At which share of Ge replaced by C does the lattice parameter a of Si3Ge3N8 (Pm) come to 7.4059 Å, within 0.0400 Å? The question is addressed by calculations with SevenNet-l3i5, carried out in SevenNet 0.13.0. Calculations are available only at 0, 33.3, 66.7 and 100 %, so the question can be answered only for these settings.

For the first run, at 33.3 %, the value obtained is 7.6130 Å.

The value is too high. Since one run alone does not indicate the direction, a second calculation follows at 100 %, yielding 6.9723 Å.

From a straight line through the latest two points, the target is expected at about 55 %. The next run therefore uses 66.7 %, the closest available setting, and yields 7.3915 Å.

In total three runs were needed, as this result falls within the tolerance.